Aim of this experiment: find, among 9 germanium vacancies in crystals that contain oxygen, one with a defect formation energy of 11.78 eV (tolerance 0.20 eV). Method: PBEsol in Quantum ESPRESSO 7.5, one candidate after the other.

The following table gives, for each candidate, the outward shift of the neighbours as found in earlier calculations.

```
candidate  crystal structure                                      defect  mean outward shift of neighbours (Å)
GeO2                  P3_221                Ge vacancy, cell of 26 atoms                                 -0.21
ZrGe3O8                 Pmmm  Ge vacancy (site 3 of 3), cell of 35 atoms                                  0.18
GeSnO4                  Cmmm                Ge vacancy, cell of 23 atoms                                  0.14
TiGeO4                I4_1/a                Ge vacancy, cell of 23 atoms                                  0.16
Si2GeO6                   C2                Ge vacancy, cell of 35 atoms                                 -0.15
SiGeO4                  P2_1                Ge vacancy, cell of 23 atoms                                 -0.36
Mg2SiGeO6                 R3                Ge vacancy, cell of 39 atoms                                  0.19
SrGe2PbO6             P4/mmm                Ge vacancy, cell of 29 atoms                                  0.24
PbGeO3      cubic perovskite                Ge vacancy, cell of 39 atoms                                  0.14
```

Among germanium vacancies in crystals that contain oxygen, a larger outward shift of the neighbours mostly goes with a lower defect formation energy, as earlier results show. We use this to choose which candidate to calculate.

We begin with the Ge vacancy in SrGe2PbO6. Result: 5.34 eV.

That is too low, so a crystal with a smaller outward shift of the neighbours is next: the Ge vacancy in GeO2, with an outward shift of the neighbours of -0.21 Å. It gives 12.00 eV.

A straight line through the last two results puts the target at an outward shift of the neighbours of about -0.20 Å. Of the remaining candidates, the Ge vacancy in Si2GeO6 (-0.15 Å) comes nearest. It gives 12.93 eV.

The Ge vacancy in Si2GeO6 does not follow the rule of thumb: its result lies further from the target. This shows that the outward shift of the neighbours is not all that matters. The search continues. Since we are above the target, we move to a larger outward shift of the neighbours. The Ge vacancy in GeSnO4, at 0.14 Å, gives 11.63 eV.

Hence this crystal is the one we set out to find, and the search ends.